## Search over the strain along [010] under uniaxial stress for a target transverse strain in SiGe (Cm)

Calculations with CHGNet 0.3.0 (the chgnet package) are used to find the strain along [010] under uniaxial stress that brings the transverse strain of SiGe (Cm) to 0.440 %, within 0.100 %. Calculations are available only at the following settings: -2.4, -1.2, +1.2 and +2.4 %.

An initial run at -2.4 % gives 0.996 %.

The current value is too high. Since a crystal that is stretched in one direction usually shrinks across it, the next run uses -1.2 % and gives 0.478 %.

This meets the target of 0.440 % within tolerance, and the search stops.